At which strain along [11-20] under uniaxial stress does Mo2Te3Se (P3m1) reach a minimum direct gap of 1.36 eV, within 0.01 eV? I worked this out with HSE06@PBE calculations in GPAW 26.7.0. These calculations start from structures that had already been relaxed with PBE+D3(BJ). The setup allows runs at -1, 0, +1 and +2 %, but not at any other setting.

The first run, at 0 %, gave 1.44 eV. The value was above the target, so I added a run at +1 % to see the direction. That gave 1.40 eV. The last two runs, joined by a straight line, point to roughly +2.0 %. I used +2 %, the closest available, and it gave 1.36 eV. This lands close enough to the target of 1.36 eV, and the search ended after three runs.